## Biaxial strain in the (11-20) plane needed for a given strain normal to the plane in Ta3SnS6 (P6_3/mcm)

Ta3SnS6 (P6_3/mcm): the biaxial strain in the (11-20) plane that gives a strain normal to the plane of 0.65 % within 0.10 % is sought. Each run uses SevenNet-0 in SevenNet. The available settings are -2, -1, +1 and +2 %, and no others can be run.

First run at +2 % gives −1.32 %. Current result: too low. Because a crystal that is stretched in a plane usually gets thinner across it, +1 % is the setting to try next. The run gives −0.66 %. The last two runs put the target at about −1.0 % on a straight line. The closest setting, −1 %, gives 0.65 %. The target is met within tolerance after three runs. No further runs.